Selection of a crystal by mean nearest-neighbour distance from crystals of space group R-3m

We sought, among 14 crystals of space group R-3m, a crystal with a mean nearest-neighbour distance of 2.7160 Å to within 0.0400 Å. Candidates were calculated one after another with TPSS using VASP. For all candidates, the mean atomic mass is known in advance, as listed below.

| candidate | mean atomic mass (u) |
|---|---|
| YSc2GaN4 | 38.07 |
| PdSn | 112.56 |
| InAgO2 | 63.67 |
| KYO2 | 40.00 |
| Ge2SeS | 64.07 |
| CeHf | 159.31 |
| TaVC2 | 63.98 |
| NaCu3O2 | 40.94 |
| AgAu3O2 | 121.80 |
| AgPt | 151.48 |
| ZnSiN2 | 30.37 |
| LiBi | 107.96 |
| Mg6Sb3As | 58.60 |
| CsIrS2 | 97.31 |

For crystals of space group R-3m, earlier results indicate that the mean nearest-neighbour distance is mostly larger where the mean atomic mass is higher. The search made use of this relation.

We began with LiBi, for which the mean nearest-neighbour distance is 3.0423 Å.

As the result exceeds the target, we turned to a crystal with a lower mean atomic mass, namely Ge2SeS (64.07 u), which yields 2.7181 Å.

With the tolerance met, this crystal is identified as the one sought.